The task: among 10 crystals that contain titanium, find one whose elastic constant C44 is 89.9 GPa, within 6.0 GPa. We run PET-OMAD-S in UPET for one crystal at a time. Earlier calculations give the formation energy of each candidate. Here they are.

```
candidate,formation energy (eV/atom)
Ti3MoN4 (P-6m2),-1.498
MgTi3B8 (P6/mmm),-0.863
HfTiNbN3 (P3m1),-1.686
Ti2Mo2CN3 (R3m),-1.005
TiRuWC (P-6m2),-0.377
TiAl4 (I4/mmm),-0.157
TiMoN2 (P4/mmm),-1.103
TiZnCu2S4 (I-42m),-0.769
Ti4AlInC2 (P-6m2),-0.758
TiWN (P4/nmm),-0.432
```

We can lean on earlier results for crystals that contain titanium. In those, crystals with a higher formation energy mostly had a lower elastic constant C44. The choice follows this trend. First up is HfTiNbN3, with an elastic constant C44 of 195.9 GPa. The result is too high. We move to a higher formation energy and take Ti2Mo2CN3 (-1.005 eV/atom). It gives 184.3 GPa. This is too high, so we go to a crystal with a higher formation energy. That is TiRuWC, with -0.377 eV/atom. Its result is 47.7 GPa. A straight line through the last two results puts the target at a formation energy of about -0.571 eV/atom. Of the crystals left, TiWN comes nearest, at -0.432 eV/atom. It gives 89.1 GPa. This is the crystal we were looking for.